At which share of In replaced by Ga does the density of In2AsP (Pmn2_1) reach 5.088 g/cm³, within 0.020 g/cm³? Calculations with r2SCAN in the unnamed plane-wave code are used to answer this question. Calculations are available only at the following settings: 0, 25, 50, 75 and 100 %.

At 75 %, the starting point, the calculation returns 4.876 g/cm³. The value falls short of the target. Since one point alone gives no direction, a further run follows at 100 %, yielding 4.748 g/cm³.

Drawing a straight line through the last two points places the target near 34 %. The run is made at 25 %, the nearest possible setting, and returns 5.080 g/cm³. With this result inside the tolerance, the search is complete after three runs.